# Search for a prescribed ionisation energy among sheets that contain titanium

This search identifies, among 14 sheets that contain titanium, a crystal whose ionisation energy equals 5.04 eV within 0.07 eV, calculating one candidate at a time (PBE, VASP).

Previously calculated mean nearest-neighbour distances of the candidates are given below.

```
candidate   mean nearest-neighbour distance (Å)
ZrHf2TiS8                                  2.51
ZrTi3S8                                    2.44
ZrHfTiSnS8                                 2.51
Ti2SeS3                                    2.43
MgTiP2S6                                   2.17
Hf2TiSe2S4                                 2.52
Hf2TiSnS8                                  2.50
TiWMoS6                                    2.41
Zr2TiSe2S4                                 2.53
HfTiGe2Te8                                 2.74
TiSnF8                                     1.89
HfTiSi2Te8                                 2.69
TiBrN                                      2.21
TiSnTeSe2S                                 2.57
```

Guided by earlier results, in which sheets that contain titanium with a larger mean nearest-neighbour distance mostly show a lower ionisation energy, the search proceeds accordingly.

We start with Ti2SeS3, whose ionisation energy comes out as 6.31 eV. To lower the result, the next candidate has a larger mean nearest-neighbour distance: TiSnTeSe2S at 2.57 Å, yielding 5.60 eV. From a straight line through the last two points, the target lies at a mean nearest-neighbour distance near 2.68 Å. We calculate HfTiSi2Te8 (2.69 Å) and obtain 4.63 eV. The search ends without a match. The results so far and the guiding rule place the wanted mean nearest-neighbour distance between 2.57 Å and 2.69 Å, but no untried candidate falls in this interval. The closest result is that of HfTiSi2Te8, at 4.63 eV.